For GaP (zinc blende), which strain along [110] under uniaxial stress gives a volume per atom of 20.37 Å³ within 0.02 Å³? Calculations with PBEsol in ABINIT decide. Restriction: the setting is limited to -2, -1, 0, +1 and +2 %.

Run 1 (0 %): 20.16 Å³. The value so far is too low. Since stretching a crystal usually gives it more volume, the next setting is +2 %, on the side this indicates. It gives 20.37 Å³. That meets the target of 20.37 Å³ within the tolerance, so no further run is needed.